# Finding the pressure that gives AlB2N3 (Cmc2_1) a chosen band gap

Using GLLB-SC in GPAW, we look for the pressure that brings the band gap of AlB2N3 (Cmc2_1) to 6.934 eV, within 0.005 eV. The structures used here come from an earlier relaxation with r2SCAN, not with the method of the present calculations. Calculations are available at 0, 4, 8, 12 and 16 GPa and at no other settings.

A first calculation at 8 GPa yields 6.968 eV. We are above the target, but one run cannot tell us the direction. A second run at 12 GPa gives 6.936 eV. That is close enough to 6.934 eV, and no further runs are needed.